Our task is to locate the biaxial strain in the (001) plane that brings the Fermi velocity of ScTaH2 (Pmmm) to 3.554 ×10⁵ m/s, within 0.005 ×10⁵ m/s, by means of PBE calculations in CP2K. The crystal structures used here had previously been relaxed with PBEsol. Calculations are available only at the following settings: -1.5, -0.75, 0, +0.75 and +1.5 %.

The calculation at +1.5 %, our starting point, gives 3.510 ×10⁵ m/s.

The first run was placed at one end of the range of settings, and its result came out too low. Only settings on one side are left to try, so the search moves to 0 %, which gives 3.556 ×10⁵ m/s.

The result therefore meets the target within the tolerance. In total, two runs were needed.